Calculations with MACE-MPA-0 in MACE are used to find which of 11 point defects in crystals that contain silicon reaches a substitution energy of 6.4 eV, within 0.3 eV. We go through the candidates one by one.

We start from values found in earlier calculations. The following table gives the change in volume per atom for each candidate.

\begin{tabular}{lrrr}
\hline
candidate & crystal structure & defect & change in volume (\%) \\
\hline
Zr2Si & I4/mcm & Hf-doped, cell of 24 atoms & -0.2 \\
SiCO4 & C222\_1 & B-doped, cell of 24 atoms & -8.0 \\
Ti2CuAuSi4 & P-4m2 & Hf-doped, cell of 32 atoms & 1.3 \\
WMoSi3Ge & P4mm & Pb-doped, cell of 24 atoms & 5.0 \\
CdSiN2 & Pna2\_1 & P-doped, cell of 32 atoms & 4.0 \\
MgSiO3 & Pnma & As-doped, cell of 40 atoms & 7.5 \\
Si3GeO8 & P-4 & Sb-doped, cell of 24 atoms & 5.1 \\
WSi2 & I4/mmm & Ge-doped, cell of 27 atoms & 0.6 \\
MoSi3C4 & P3m1 & N-doped, cell of 32 atoms & -1.0 \\
TiSi2 & Fddd & Nb-doped, cell of 36 atoms & 0.7 \\
Si3Ge & P3m1 & As-doped, cell of 36 atoms & 0.2 \\
\hline
\end{tabular}

In earlier results for point defects in crystals that contain silicon, crystals with a larger change in volume per atom mostly show a higher substitution energy. The choice of candidate follows this trend.

Our first calculation is for Nb-doped TiSi2. The substitution energy is 0.0 eV. The result falls short of the target. So we look for a larger change in volume per atom and take As-doped MgSiO3, with 7.5 %. Its result is 10.8 eV. A straight line through the last two results puts the target at a change in volume per atom of about 4.7 %. Of the crystals left, Pb-doped WMoSi3Ge comes nearest, with 5.0 %. It gives 6.6 eV. This is within the tolerance of the target, so this crystal is the one we were looking for.